The biaxial strain in the (0001) plane is sought at which the volume per atom of Hf5Ga3 (P6_3/mcm) comes to 19.852 Å³, within 0.060 Å³. The volume per atom is calculated with PET-MAD-S 1.6 in UPET 0.3.1. Runs can be made only at -2.4, -1.2, 0, +1.2 and +2.4 %.

First result, at −2.4 %, is 18.909 Å³. The value is too low. Given that stretching a crystal usually gives it more volume, the appropriate next setting is 0 %. The run with 0 % gives 19.550 Å³. The last two runs, joined by a straight line, put the target near +1.1 %. Run at +1.2 %, the closest available: 19.851 Å³. The target is 19.852 Å³, and this result is within the tolerance. Total: three runs.

All runs described above are listed below in the order in which they were made.

| strain (%) | volume per atom (Å³) |
|---|---|
| −2.4 | 18.909 |
| 0 | 19.550 |
| 1.2 | 19.851 |